# The volume per atom of Ag2CO3 (P2_1/m) as a function of biaxial strain in the (100) plane

My aim in this section is to find the biaxial strain in the (100) plane at which Ag2CO3 (P2_1/m) attains a volume per atom of 12.478 Å³, to within 0.030 Å³. The calculations were done with PBEsol, using VASP. The available data are limited to the settings 0, +1.5, +3 and +4.5 %.

The run at 0 %, with which I began, gives 12.306 Å³. The value so far is too low. Since stretching a crystal usually gives it more volume, I move to +3 %, which gives 12.697 Å³.

The straight line through the previous two results meets the target near +1.3 %. I chose +1.5 % as the closest setting and obtained 12.480 Å³. The result falls within the tolerance, and three runs were enough to reach it.